**Biaxial strain in the (001) plane required for a target volume per atom in Cs2TlBiBr6 (Fm-3m)**

This record addresses the following question: at which biaxial strain in the (001) plane does the volume per atom of Cs2TlBiBr6 (Fm-3m) reach 44.008 Å³, within 0.100 Å³? The answer is determined by calculations with PBE in VASP. The search is restricted to the computed settings, namely -2.4, -1.6, -0.8 and 0 %.

The first run, at −2.4 %, gives 42.441 Å³. As stretching a crystal usually gives it more volume, and the value obtained so far was too low, the search continued with −0.8 %. The result was 43.631 Å³. A linear estimate from the last two results places the target near −0.29 %. The closest setting, 0 %, gives 44.237 Å³. The closest result, 44.237 Å³, was obtained with 0 %, but it is not within the tolerance. Neither is the result of the neighbouring setting. The two settings, −0.8 % and 0 %, give values on either side of 44.008 Å³, and a linear estimate places the target at approximately −0.30 %.